The aim is a formation energy of −1.313 eV/atom, within 0.070 eV/atom, among 14 crystals that contain magnesium. Each candidate gets its own PBEsol calculation in VASP. Known volumes per atom of the candidates, taken from earlier calculations:

```
candidate           volume per atom (Å³)
CaMg2Hg3O6 (C2/m)                 14.489
Mg4ZnCdO6 (P1)                    12.510
Mg2Zn3BeTe6 (P3m1)                28.674
Mg2Cd2TeS3 (P3m1)                 25.852
MgZnCd2S4 (I-4)                   22.700
MgCd4SeS4 (R3m)                   25.054
Mg3Zn3Cd2O8 (Cm)                  12.890
MgCr2NiO8 (C2/m)                  11.530
MgAl3 (Cmmm)                      17.522
MgHfB4 (Pmmm)                      9.597
Lu2MgGa (Heusler)                 21.864
MgCdHg2Te4 (Pc)                   34.232
CaMgGe4O10 (P1)                   10.974
Mg6ZnS7 (R-3m)                    17.138
```

For crystals that contain magnesium, past results show a larger volume per atom usually together with a higher formation energy. Candidates are picked accordingly.

1. CaMgGe4O10 is calculated first and gives −2.115 eV/atom.
2. The result lies below the target, so the search moves to a larger volume per atom. MgAl3, at 17.522 Å³, gives 0.010 eV/atom.
3. The two most recent results, joined by a straight line, point to a volume per atom of roughly 13.445 Å³. Mg3Zn3Cd2O8, with 12.890 Å³, is the nearest remaining candidate, and its calculation gave −1.801 eV/atom.
4. The linear estimate from the last two results is a volume per atom of about 14.138 Å³. Of the crystals left, CaMg2Hg3O6, at 14.489 Å³, is nearest, and it gives −1.654 eV/atom.
5. A linear estimate from the last two results places the target near a volume per atom of 18.198 Å³. The closest remaining candidate is Mg6ZnS7 (17.138 Å³), which gives −1.350 eV/atom.

Close enough to −1.313 eV/atom. This crystal is the one, found after five runs.